### Search for a target minimum direct gap among crystals that contain gallium

Which of 12 crystals that contain gallium has a minimum direct gap of 3.21 eV, to within 0.10 eV? The minimum direct gap is obtained candidate by candidate from r2SCAN calculations in VASP 6.6.1.

The table below lists the mean nearest-neighbour distance of each candidate, taken from earlier calculations.

| candidate | structure | mean nearest-neighbour distance (Å) |
|---|---|---|
| GaInBP3 | Imm2 | 2.243 |
| GaInBN3 | Imm2 | 1.842 |
| AlGa3P4 | P3m1 | 2.360 |
| SrGa2Te4 | Cccm | 2.756 |
| AlGaPN | Cm | 2.054 |
| Y6ScGaN8 | R-3m | 2.372 |
| Al5GaN6 | P3m1 | 1.896 |
| GaIn5As3P3 | P3m1 | 2.549 |
| AlGaB4N6 | Pm | 1.593 |
| GaInCu2Se4 | I-4 | 2.442 |
| GaIn3As3P | Pm | 2.523 |
| Ga4GeO8 | C2/m | 1.855 |

Earlier results for crystals that contain gallium show that those with a larger mean nearest-neighbour distance mostly have a smaller minimum direct gap. This trend guides the choice of candidates. For the first candidate, AlGaPN, the calculation gives 0.50 eV. As the result falls short of the target, the next candidate has a smaller mean nearest-neighbour distance. This is AlGaB4N6, at 1.593 Å, which gives 3.45 eV. As the result exceeds the target, the next candidate has a larger mean nearest-neighbour distance. This is GaInBN3, at 1.842 Å, which gives 1.41 eV. The search ended without a match. The results so far and the rule that guided the search place the wanted crystal at a mean nearest-neighbour distance between 1.593 Å and 1.842 Å, but none of the untried candidates lies in that range. The closest result was that of AlGaB4N6, at 3.45 eV.